**Sifting through crystals of space group Pm in pursuit of a given minimum optical phonon frequency**

The task is to find, among 12 crystals of space group Pm, one with a minimum optical phonon frequency of 70 cm⁻¹, give or take 5 cm⁻¹. Candidates are calculated one by one with PET-OMat-S in UPET.

The table that follows sets out the volume per atom for each candidate, taken from earlier calculations.

```
candidate     volume per atom (Å³)
InGeSnSb3Te8                  31.7
Co3PdGe4                      14.1
TiNiIr2Si4                    14.1
Nb3VB4                        11.0
NiIrSiGe                      14.3
SiGeSnN4                      13.3
PtIrSiGe                      15.6
Ti3WSi2Ge2                    15.5
Ni2PtRuGe4                    15.0
CoNiPt2Ge4                    15.2
PdIrSiGe                      15.5
Al4PN3                        12.7
```

Earlier results for crystals of space group Pm show that those with a larger volume per atom mostly have a lower minimum optical phonon frequency, which helps to guide the choice. For Ni2PtRuGe4, the first crystal calculated, the minimum optical phonon frequency is 88 cm⁻¹. Too high, so we turn to a larger volume per atom, choosing PtIrSiGe (15.6 Å³), which gives 54 cm⁻¹. The result falls short, pointing to a crystal with a smaller volume per atom. We take CoNiPt2Ge4, at 15.2 Å³, and obtain 71 cm⁻¹. This crystal is the one the search set out to find.